The question is at which pressure the longitudinal speed of sound of LiBr (rock salt) reaches 5.09 km/s, within 0.08 km/s. This is answered by calculations with PBEsol in Quantum ESPRESSO. The available settings are limited to 0, 5, 10 and 15 GPa.

Starting at 0 GPa, the result is 3.86 km/s. A result that is too low at the edge of the range leaves only one direction open. Accordingly, 10 GPa was chosen next, giving 5.13 km/s. That lies within the tolerance, and no further runs were needed.